# Screening crystals of four elements by their effective electron mass

Calculations with rev-vdW-DF2 in VASP are used to identify which of 8 crystals of four elements reaches an effective electron mass of 0.26 mₑ, within 0.06 mₑ, by taking the candidates one at a time. Before these calculations, the crystal structures had been relaxed with a different method, namely PBEsol.

From earlier calculations, we know the minimum direct gap of each candidate. The values are collected in the table below.

| candidate | structure | minimum direct gap (eV) |
|---|---|---|
| ScAlInN3 | P3m1 | 2.25 |
| Sc2GaInO6 | P-3m1 | 2.21 |
| SrCaHf2O6 | Amm2 | 3.32 |
| SiSnN2O | Cc | 2.40 |
| La2ScAlO6 | P4/mmm | 2.96 |
| HfSiN2O | Cc | 3.55 |
| Sr2HfTiO6 | Pmm2 | 2.88 |
| ZrSiN2O | Cc | 3.40 |

Since earlier results for crystals of four elements show that a larger minimum direct gap mostly goes with a larger effective electron mass, the minimum direct gap of each candidate serves as a guide in choosing which one to try. We start with HfSiN2O, for which the calculation gives 0.52 mₑ. Being above the target, the result points toward a smaller minimum direct gap, so we calculate ZrSiN2O (3.40 eV) and find 2.44 mₑ. The result for ZrSiN2O moved away from the target, against the rule of thumb, so the minimum direct gap is clearly not all that counts. The search continues nonetheless. Since the value lies above the target, we turn to a crystal with a smaller minimum direct gap, namely Sc2GaInO6 with 2.21 eV, and obtain 0.30 mₑ. This is within the tolerance around the target of 0.26 mₑ, so the crystal sought has been found.